Screening of crystals of space group P-6m2 by density

This section describes a search among 15 crystals of space group P-6m2 for a density of 6.99 g/cm³, with a tolerance of 0.40 g/cm³. Calculations are performed with PET-MAD-S 1.6 in UPET 0.3.1, one candidate at a time.

Before the search, the mean atomic mass of each candidate is already available, as shown in the following table.

\begin{tabular}{lr}
\hline
candidate & mean atomic mass (u) \\
\hline
Pd8SiPb3 & 125.09 \\
InAu2Bi & 179.44 \\
Zr6AlSiC4 & 54.20 \\
TiTaN2 & 64.21 \\
Ti2P4Se & 42.66 \\
SnBiF & 115.56 \\
TaW2Mo2C5 & 80.06 \\
Ba2AuPtAs2 & 136.09 \\
ZnAgSi & 67.11 \\
Ti6GaIn & 58.97 \\
Ta2Nb3N5 & 71.07 \\
Sc2TaSbN4 & 56.08 \\
Nb4P2O & 64.22 \\
Y2MgGeS6 & 46.71 \\
HfNbAlC & 77.60 \\
\hline
\end{tabular}

Candidates are selected using a trend found in earlier results for crystals of space group P-6m2: those with a higher mean atomic mass mostly have a higher density. The search starts with Zr6AlSiC4, which gives 5.75 g/cm³. This result is below the target, so a crystal with a higher mean atomic mass is taken next: ZnAgSi, whose mean atomic mass is 67.11 u. It gives 6.79 g/cm³. With this result inside the tolerance, the crystal is identified as the one sought, after two runs.